## Search among films with (100) faces for a target net spin moment per atom

Among 9 films with (100) faces, the search looks for a net spin moment per atom of 0.915 μB, allowing 0.040 μB. Each candidate is calculated separately with r2SCAN in the unnamed plane-wave code. Structural relaxation was done in advance, with PBEsol.

Earlier calculations give the density of states near the Fermi level of each candidate:

```
candidate            crystal structure                     film  DOS within 0.2 eV of the Fermi level (states/eV per atom)
Co3Ru3Si3Ge2Sn(100)                  –  14 Å, Sn at the surface                                                        0.4
CaFe2As2(100)                   I4/mmm                    7.9 Å                                                        0.5
CoNiCu(100)                       I4mm                    6.2 Å                                                        0.8
Sr2HfRuO6(100)                    I4/m                   11.2 Å                                                        0.2
Co3Ru3Si3Ge2Pb(100)                  –  14 Å, Pb at the surface                                                        0.5
Co3B(100)                         Pnma                    7.6 Å                                                        0.8
Ti2Nb2SeO7(100)                      –  13 Å, Se at the surface                                                        0.4
Co4Pd3(100)                       C2/m                   15.6 Å                                                        0.8
V2SeO3(100)                          –   9 Å, Se at the surface                                                        0.3
```

The search is guided by earlier results for films with (100) faces, in which a higher density of states near the Fermi level mostly came with a larger net spin moment per atom.

The search starts with Ti2Nb2SeO7(100), which gives 0.085 μB.

Since the value is below the target, the search moves to a higher density of states near the Fermi level. CoNiCu(100), at 0.8 states/eV per atom, yields 0.897 μB.

This matches 0.915 μB within the tolerance. The search ends here.